Which of 13 crystals of three elements has a minimum direct gap of 1.8 eV, within 0.1 eV? We calculate the minimum direct gap one candidate at a time with HSE06+D3(BJ)-ATM in the unnamed code. We took structures that had already been relaxed with r2SCAN.

The table below lists the mean atomic mass of each candidate, which is already known.

| candidate | structure | mean atomic mass (u) |
|---|---|---|
| Ca3SiTe | P-6m2 | 55.2 |
| Ca3SiSe | P3m1 | 45.5 |
| Cd4SeS3 | Pm | 78.1 |
| CaTiO3 | P4mm | 27.2 |
| Zn4SeS3 | Pm | 54.6 |
| CaTiO3 | cubic perovskite | 27.2 |
| Ca3SiS | P3m1 | 36.1 |
| MgZn2Te3 | Imm2 | 89.6 |
| LuTaO4 | P-4m2 | 70.0 |
| GaInS3 | R32 | 56.1 |
| MgZnO2 | Cm | 30.4 |
| K6Si2O7 | P2_1/c | 26.9 |
| NbVO5 | Cm | 32.0 |

Among crystals of three elements, a higher mean atomic mass has mostly gone with a smaller minimum direct gap in earlier results. We use that to guide the choice.

The search begins with K6Si2O7. Its minimum direct gap is 5.3 eV. The value lies above the target, and Cd4SeS3, whose mean atomic mass of 78.1 u is higher, is tried next. The result is 1.8 eV. That fits the target of 1.8 eV, so this crystal is the answer.